The question: at which thickness of a film with (110) faces does the ionisation energy of GaSb (zinc blende) reach 4.462 eV, within 0.020 eV? We answer it with PW91 calculations in SIESTA. The atomic positions and cells were first relaxed with PBE. The setting is limited to a fixed set. It can take 4.4, 8.8, 13.2 and 17.6 Å, and nothing in between.

We start at 17.6 Å. The result is 4.373 eV. As the first run was made at an end of the range and fell short, there is just one direction left to explore. Trying 8.8 Å gives 4.455 eV. This meets the target of 4.462 eV. The search took two runs.